This search looks for the share of Ti replaced by Sn that gives BaTiO3 (R3m) a density of 6.253 g/cm³ ± 0.050 g/cm³. The runs are made with PBE in CP2K. The available settings are limited to 0, 25, 50, 75 and 100 %.

The search starts at 75 %. The result is 6.533 g/cm³. This is too high. One run does not show which way to go, so a second run follows at 25 %. It gives 5.959 g/cm³. A straight line through the last two runs reaches the target near 51 %. The nearest available setting is 50 %, which gives 6.225 g/cm³. This is within the tolerance of the target. The search ends with three runs in total.